Finding the biaxial strain in the (0001) plane that gives TiMo3N4 (P-6m2) a chosen volume per atom

This section searches for the biaxial strain in the (0001) plane that brings the volume per atom of TiMo3N4 (P-6m2) to 9.873 Å³, to within 0.020 Å³, using PET-OMat-S calculations in UPET 0.3.1. For this question the available settings are -0.75, 0, +0.75 and +1.5 %. No other values can be computed.

The first run, at 0 %, gives 9.987 Å³.

Here the value is too high, and stretching a crystal usually gives it more volume. This points to -0.75 % as the next setting, which yields 9.877 Å³. The result lies within the tolerance, and the search stops here.